## Finding the shear strain between [110] and [001] that gives Ba2YNbO6 (Fm-3m) the wanted band gap

I am searching for the shear strain between [110] and [001] that brings the band gap of Ba2YNbO6 (Fm-3m) to 4.70 eV, within 0.01 eV. Each run is an HSE06@PBE calculation in GPAW 26.7.0. Geometries: relaxed earlier with PBEsol, then kept fixed for these calculations. I can only run the calculations at 0, +1.8, +3.6 and +5.4 %.

At 0 % the result is 4.91 eV. My starting point was already at the end of the range, and the result there was too high. That leaves only one direction to go, so the next run was +1.8 %, which gave 4.84 eV. The last two runs, joined by a straight line, point to about +5.4 %. The closest I can take is +5.4 %, which gives 4.70 eV. Close enough to 4.70 eV. Search done.

Below is each run I described above, listed in the order of running.

```
strain (%)  band gap (eV)
0                    4.91
1.8                  4.84
5.4                  4.70
```